Among 13 crystals that contain gallium, we look for one whose minimum direct gap equals 1.29 eV to within 0.06 eV. The minimum direct gap is calculated with r2SCAN+D3(BJ) in VASP, one candidate after another.

The following table summarises the formation energy for all candidates, as obtained in earlier calculations.

```
candidate	formation energy (eV/atom)
Ga2SeS (P-6m2)	-0.7398
GaAlSb2 (Cm)	-0.1981
ZnGa2S4 (I-4)	-0.9484
Mg2Ga2Te2S3 (P-3m1)	-1.0684
AlGa2In3Se3S3 (Cm)	-0.7158
Ga3In3Te4Se2 (Cm)	-0.4762
Ga8Te3Se3S2 (Pm)	-0.5762
Ga2In2Se3S (Cm)	-0.6731
GaCuCl4 (P2/m)	-1.0229
Ga5As2P3 (R3m)	-0.4797
Al4GaSb2As3 (I-4m2)	-0.4122
Ga2InTeSe2 (Cm)	-0.5588
Ga3InS4 (P3m1)	-0.7793
```

Within crystals that contain gallium, earlier results show that a smaller minimum direct gap is mostly found together with a higher formation energy, and we let this guide the choice. For the first candidate, Ga2InTeSe2, the minimum direct gap comes to 0.89 eV. As the last result is too low, we pick Ga2SeS, whose formation energy of -0.7398 eV/atom is lower, and find 1.67 eV. A linear estimate from the last two results places the target near a formation energy of -0.6516 eV/atom. Among those left, Ga2In2Se3S comes closest with -0.6731 eV/atom, and the calculation gives 1.09 eV. By a linear estimate from the last two results, the target should lie at a formation energy of about -0.6961 eV/atom. The candidate left that comes nearest is AlGa2In3Se3S3, with -0.7158 eV/atom, and its result is 1.27 eV. The result lies close enough to the target of 1.29 eV, and this crystal is therefore the one sought.